### Finding the biaxial strain in the (0001) plane that gives HfSe2 (CdI2 type) the wanted mean nearest-neighbour distance

The goal is a mean nearest-neighbour distance of 2.6546 Å for HfSe2 (CdI2 type), within 0.0020 Å. We change the biaxial strain in the (0001) plane and calculate the mean nearest-neighbour distance with PBE+D3(BJ), using VASP 6.6.1. You can run the calculation at -3, -1.5, 0, +1.5 and +3 %, but at no other setting.

At +1.5 %, the first run gives 2.6778 Å.

So far the result is too high. We use a known fact here: stretching a crystal usually moves its atoms apart. This points to -1.5 %, which gives 2.6548 Å.

We are close enough to 2.6546 Å now, so we stop. In total we made two runs.